**Which of the crystals that contain titanium has the wanted density of states near the Fermi level**

Here is a search problem. Which of these 12 crystals that contain titanium has a density of states near the Fermi level of 0.81 states/eV per atom to within 0.03 states/eV per atom? We answer it with VASP 6.6.1 at the r2SCAN+rVV10 level, one candidate after another. A relaxation with PBE provided the crystal structures for these calculations. To guide the choice, we use the mean atomic mass, which is known for all candidates:

| candidate | structure | mean atomic mass (u) |
|---|---|---|
| TiSb | P6_3/mmc | 84.81 |
| TiTaSi2 | P-6m2 | 71.25 |
| LuTiAl2O6 | P4/mmm | 37.28 |
| HfTi2N3 | I4/mmm | 52.71 |
| HfTiSi | half-Heusler | 84.81 |
| TiNb2C | P6_3/mmc | 61.42 |
| La2TiRuO6 | P4/mmm | 52.28 |
| TiSn | P-3m1 | 83.29 |
| HfTiSiGe | Pmm2 | 81.77 |
| TiSnSO2 | P4/mmm | 46.13 |
| ZrTiSi2 | Cmmm | 48.82 |
| Hf3TiCN3 | P4mm | 79.67 |

For crystals that contain titanium, earlier results show the mean atomic mass and the density of states near the Fermi level mostly rising together, so a higher mean atomic mass suggests a higher density of states near the Fermi level. That guides our choice. As a first try we take TiSnSO2. The calculated density of states near the Fermi level is 0.07 states/eV per atom. Since the result is too low, TiTaSi2 comes next. Its mean atomic mass of 71.25 u is higher. The calculation gives 0.41 states/eV per atom. Being below the target, the result points to a higher mean atomic mass. For TiSn (mean atomic mass 83.29 u), the calculation gave 0.79 states/eV per atom. This crystal fits the target, and the search is done.